For TaVO5 (P2_1/m), a surface energy of 0.569 J/m² is targeted, with a tolerance of 0.003 J/m². The thickness of a film with (010) faces is varied, and each setting is calculated with PBEsol in GPAW. Only the settings 3.7, 5.6, 7.4 and 9.3 Å are accessible in the calculations.

Starting at 9.3 Å, the calculation returns 0.728 J/m². The first run was made at an extreme setting. Its result was too high. This left only the settings on one side as candidates. The next choice was 7.4 Å, which gave 0.574 J/m².

The target has not yet been reached in this direction. Continuing to 3.7 Å gives 0.533 J/m². The runs at 3.7 Å and 7.4 Å enclose the target. The intermediate setting 5.6 Å gives 0.567 J/m². This value is within the tolerance. The search ends after four runs.